**Finding the biaxial strain in the (0001) plane that gives B6P (R-3m) a chosen density**

The aim is to find the biaxial strain in the (0001) plane that brings the density of B6P (R-3m) to 2.491 g/cm³ within 0.008 g/cm³. We calculate this with PET-OMat-S in UPET 0.3.1. We compute this quantity only at -1.2, 0, +1.2 and +2.4 %.

The search begins at -1.2 %, which yields 2.646 g/cm³. Because stretching a crystal usually lowers its density and the present value is too high, we choose 0 % as the next setting. It gives 2.594 g/cm³. From a linear estimate, the target lies at about +2.4 %. The nearest setting we can use is +2.4 %, and it yields 2.493 g/cm³. This run satisfies the tolerance and completes the search.